Finding the pressure at which InP (zinc blende) reaches a target minimum direct gap

We want a minimum direct gap of 0.837 eV for InP (zinc blende), within 0.010 eV. The setting to change is the pressure. All runs are vdW-DF-cx calculations in SIESTA. The available settings are 0, 1, 2 and 3 GPa. Runs at any other setting are not possible.

We start at 1 GPa. The result is 0.666 eV. This lies below the target. A second run at 0 GPa shows the direction. It gives 0.575 eV. A straight line through the last two runs reaches the target at about 2.9 GPa. The nearest available setting is 3 GPa. It gives 0.831 eV. It is within the tolerance. So three runs were enough to reach the target.